The question here is which thickness of a film with (110) faces gives ZnNi (P4/mmm) a mean nearest-neighbour distance of 2.491 Å, to within 0.001 Å. Calculations with PBE, run in VASP, are used to answer it. The possible settings for a run are limited to 5.8, 7.7, 9.6 and 11.5 Å, so the answer has to be found among these values.

At 5.8 Å, the starting point, the calculation gives 2.476 Å. At the outer end of the range, the first run fell short of the target. This leaves one direction open, and the protocol continues with 9.6 Å. The value obtained there is 2.492 Å. The result lies close enough to the target of 2.491 Å, and the search stops after two runs.